Among 11 crystals that contain vanadium, one with a mean nearest-neighbour distance of 2.1250 Å, within 0.0300 Å, is sought. Each candidate gets its own PBEsol calculation in VASP 6.6.1. For guidance, the known mean atomic mass of all candidates:

```
candidate	mean atomic mass (u)
HfNbVMoO8 (P2)	46
V4GaO8 (F-43m)	31
V2CoAu (P4/mmm)	89
V2AgHO6 (R3)	31
Ca2VBO6 (R3)	24
NbVCN (P3m1)	42
VSbSe2O2 (Cmmm)	60
KVSO (Pmm2)	35
TaNb2V3N6 (P-6)	50
Ti4V4Mn4FeCo3 (I4mm)	53
Zr5VC4 (P-3m1)	56
```

In crystals that contain vanadium, mean atomic mass is a useful guide, since earlier results mostly pair a higher mean atomic mass with a larger mean nearest-neighbour distance.

The search begins with V2CoAu, whose mean nearest-neighbour distance is 2.3506 Å. Since the value is too high, VSbSe2O2 is tried next for its lower mean atomic mass of 60 u. It gives 2.1260 Å. Close enough to 2.1250 Å, so this crystal is the one looked for.